The aim is to find a crystal among 11 crystals of space group R-3m that contain fluorine whose density is 8.5 g/cm³, accurate to 0.1 g/cm³. Candidates are run one at a time with PET-MAD-S 1.6 in UPET 0.3.1.

The table below gives the mean atomic mass of each candidate, which is already known.

\begin{tabular}{lr}
\hline
candidate & mean atomic mass (u) \\
\hline
LiYF4 & 28.6 \\
KLuF4 & 48.3 \\
NaAgF2 & 42.2 \\
NaBiF4 & 51.3 \\
Pb2PF & 116.1 \\
LuYSe2F2 & 76.6 \\
NaYF4 & 31.3 \\
SrPbF4 & 61.8 \\
NaInF4 & 35.6 \\
BaSnF6 & 46.3 \\
NaLiP2F12 & 20.0 \\
\hline
\end{tabular}

The choice is guided by earlier results for crystals of space group R-3m that contain fluorine, in which candidates with a higher mean atomic mass mostly have a higher density.

For KLuF4, the first candidate, the calculated density is 5.3 g/cm³. The result is too low. Choosing a higher mean atomic mass, we take Pb2PF, whose mean atomic mass is 116.1 u, and get 8.5 g/cm³. This is the crystal we were looking for, so the search ends here.